## A search among crystals that contain sulfur for a chosen effective electron mass

The search covered 12 crystals that contain sulfur, and the aim was an effective electron mass of 0.183 mₑ, within 0.020 mₑ. The effective electron mass was obtained for each candidate in turn with mBJ in VASP. Before these calculations, the structures had been relaxed with a different method, HSE06. Previous calculations supplied the minimum direct gap of all candidates, which are set out in the following table.

```
candidate	structure	minimum direct gap (eV)
LiAl2AgS4	I-4	4.064
Be2Cd3Se4S	I-4m2	2.158
Cd6SeS5	P-62m	1.899
GaCd2AuS4	I-42m	1.488
Ag2HgSiTe3S	Cm	0.970
GeS2	P4_12_12	3.146
GeSnS4	I-4	3.219
CdS	P3m1	2.606
CdS	zinc blende	2.596
ZnS	P3m1	3.666
Zn4CdSe3S2	R3m	2.704
MgS	P3m1	5.060
```

Among crystals that contain sulfur, a larger minimum direct gap had mostly gone with a larger effective electron mass in earlier results. The choice of candidates followed this trend.

For CdS (P3m1), the first candidate, the effective electron mass was 0.250 mₑ. Since the result was too high, the search moved to Be2Cd3Se4S, a crystal with a smaller minimum direct gap of 2.158 eV. Its value was 0.224 mₑ. A straight line through the last two results put the target at a minimum direct gap of about 1.452 eV. Of the candidates left, GaCd2AuS4 came nearest, at 1.488 eV, and it gave 0.211 mₑ. Too high a value led to Ag2HgSiTe3S, whose minimum direct gap of 0.970 eV was smaller. The calculation gave 0.190 mₑ. The crystal examined last was accordingly the one being looked for.